Reaching a target band gap in SiC (wurtzite) by varying the thickness of a hydrogen-capped film with (10-10) faces

The question: at which thickness of a hydrogen-capped film with (10-10) faces does the band gap of SiC (wurtzite) reach 2.736 eV, within 0.030 eV? Calculations with PBEsol in GPAW 26.7.0 answer it. Structure relaxation was done separately, with r2SCAN. Runs are available only at 8, 10.7, 13.3 and 16 Å.

The starting point is 16 Å. There the value is 2.475 eV. The search starts at the edge of the range of settings. That first value is already too low. So every remaining candidate lies on one side. Next comes 10.7 Å. The result is 2.725 eV. That result is close enough to the target of 2.736 eV. The search stops here.